Using ABINIT 10.8.3 with LDA, we search for the biaxial strain in the (001) plane at which the Fermi velocity of CoNiSiSn (P4mm) comes to 3.531 ×10⁵ m/s within 0.006 ×10⁵ m/s. Runs can be carried out at -1.5, -1, -0.5 and 0 % but not in between or beyond these settings.

The first run, at -1.5 %, gives 3.612 ×10⁵ m/s. With the first run already at an end of the range and its value too high, there was just one direction left to go. Moving that way to -0.5 % gave 3.528 ×10⁵ m/s. Since this lies within the tolerance, no further runs are needed. By interpolation between the runs, 3.531 ×10⁵ m/s itself corresponds to about -0.536 %.